Finding a target bulk modulus among crystals of three elements

Target: a bulk modulus of 117.0 GPa, within 7.0 GPa. Candidates: 13 crystals of three elements. Method: PET-MAD-S 1.6 in UPET 0.3.1, one calculation at a time. Each candidate has a known volume per atom from earlier work. The values are these:

| candidate | volume per atom (Å³) |
|---|---|
| NbVB4 (Immm) | 8.566 |
| KNaI2 (R-3m) | 38.320 |
| In4P3N (P-43m) | 22.785 |
| Si5Ge8Pb3 (Pmm2) | 24.994 |
| Ca2PbF6 (P-3m1) | 14.809 |
| NaAgBr2 (P3m1) | 25.217 |
| Ga2InN3 (P3m1) | 12.746 |
| Na3YF6 (P2_1/c) | 14.039 |
| Al6CuPt2 (P-3m1) | 16.844 |
| Zr4W3N7 (C2/m) | 11.489 |
| In2AsN (P-4m2) | 21.294 |
| Li2GaAu (F-43m) | 14.750 |
| Ga2InAs3 (I-4m2) | 24.639 |

The choice rests on earlier results for crystals of three elements. In these, the bulk modulus mostly falls as the volume per atom rises. Si5Ge8Pb3 is calculated first. It gives 61.3 GPa. Too low. Next comes a crystal with a smaller volume per atom, Al6CuPt2 (16.844 Å³). Result: 114.1 GPa. The result is within the tolerance. The search ends with this crystal.